Search among 10 crystals of space group Pm that contain selenium for a minimum optical phonon frequency of 20 cm⁻¹ within 1 cm⁻¹, calculating one candidate at a time with PET-OMAD-S in UPET 0.3.1.

Candidates and their known mean atomic mass:

```json
[
  {"candidate": "MgCd3Te2Se2", "mean atomic mass (u)": 96.83},
  {"candidate": "Be3CdTe2Se2", "mean atomic mass (u)": 69.07},
  {"candidate": "Sn6Te2Se3S", "mean atomic mass (u)": 103.04},
  {"candidate": "Sn2Pb6TeSe7", "mean atomic mass (u)": 135.06},
  {"candidate": "Ge6Te2Se3S", "mean atomic mass (u)": 80.00},
  {"candidate": "Zn3PbTeSe2S", "mean atomic mass (u)": 90.12},
  {"candidate": "Mg3CdTe2Se2", "mean atomic mass (u)": 74.81},
  {"candidate": "Pb6Te2Se3S", "mean atomic mass (u)": 147.28},
  {"candidate": "Zn3CdTe2Se2", "mean atomic mass (u)": 90.21},
  {"candidate": "Mg6Te3Se2S", "mean atomic mass (u)": 59.89}
]
```

In earlier results for crystals of space group Pm that contain selenium, the minimum optical phonon frequency is mostly lower when the mean atomic mass is higher. This is used to pick candidates. Run 1 is Be3CdTe2Se2, with minimum optical phonon frequency at 46 cm⁻¹. To bring the result down, Sn2Pb6TeSe7 was tried, having a higher mean atomic mass of 135.06 u. It gives 20 cm⁻¹. That meets the target. The search ends with this crystal after two runs.